Given 15 crystals that contain iodine, we look for one whose bulk modulus equals 15.6 GPa within 0.9 GPa, calculating candidates one by one with LDA in CP2K. The table lists the volume per atom of every candidate, taken from earlier calculations.

| candidate | volume per atom (Å³) |
|---|---|
| AsI3 (P-31m) | 35.610 |
| BiI3 (P-31m) | 40.607 |
| SbI3 (P-31m) | 39.116 |
| YBiI6 (R3) | 39.847 |
| AgSbI4 (P3m1) | 32.650 |
| Rb2SnI6 (Fm-3m) | 39.977 |
| ZnI2 (P4_2/nmc) | 34.081 |
| LaYGeI2 (R3m) | 32.902 |
| AsTeI (P3m1) | 30.460 |
| La2GeI2 (R-3m) | 35.488 |
| GeBi2I2 (R-3m) | 32.506 |
| AgBiAsI (R3m) | 26.793 |
| VI2 (CdI2 type) | 29.856 |
| Bi2PICl2 (Pmn2_1) | 29.505 |
| ScAgI4 (P2/m) | 32.848 |

Among crystals that contain iodine, a larger volume per atom mostly goes with a lower bulk modulus, according to earlier results. The search uses this rule.

Start with LaYGeI2. The result is 27.5 GPa. This result is too high. A crystal with a larger volume per atom is tried next. That is SbI3, with a volume per atom of 39.116 Å³. It gives 13.1 GPa. This is too low, so a crystal with a smaller volume per atom is tried next: AsI3, whose volume per atom is 35.610 Å³. It gives 13.8 GPa. The result falls short of the target. We therefore choose La2GeI2, whose volume per atom is smaller (35.488 Å³), and obtain 26.1 GPa. The search stops here after four runs. The rule and the data collected up to this point place the volume per atom of the wanted crystal between 35.488 Å³ and 35.610 Å³, and none of the remaining candidates falls in that range. Of all results, AsI3's value of 13.8 GPa came closest.